It was to be found which of 12 crystals of space group Pmma reaches a bulk modulus of 150 GPa, within 5 GPa. For this, the candidates were calculated one at a time with SevenNet-l3i5, using SevenNet 0.13.0.

From earlier calculations, the following values of formation energy are available for the candidates:

```json
[
  {"candidate": "CrFeTe2", "formation energy (eV/atom)": 0.0224},
  {"candidate": "TiSiO4", "formation energy (eV/atom)": -2.8932},
  {"candidate": "NiCuSn2", "formation energy (eV/atom)": -0.1342},
  {"candidate": "CaScAl4", "formation energy (eV/atom)": -0.3913},
  {"candidate": "CuAgSn2", "formation energy (eV/atom)": 0.0213},
  {"candidate": "WMoN2", "formation energy (eV/atom)": -0.3317},
  {"candidate": "Sr2SiGeO6", "formation energy (eV/atom)": -2.4374},
  {"candidate": "MnCoTe2", "formation energy (eV/atom)": -0.0245},
  {"candidate": "SiSn", "formation energy (eV/atom)": 0.1309},
  {"candidate": "YScAl4", "formation energy (eV/atom)": -0.5251},
  {"candidate": "HfCoSi2", "formation energy (eV/atom)": -0.4554},
  {"candidate": "GeSn", "formation energy (eV/atom)": 0.0284}
]
```

Earlier results for crystals of space group Pmma show that those with a higher formation energy mostly have a lower bulk modulus, and this was used to guide the choice of candidates. First, NiCuSn2 was calculated, with a result of 93 GPa. Too low a result was obtained, and the next candidate, HfCoSi2, was picked for its lower formation energy of −0.4554 eV/atom. Its result is 149 GPa. This lies within the tolerance, and the search was stopped after two runs, with this crystal as the result.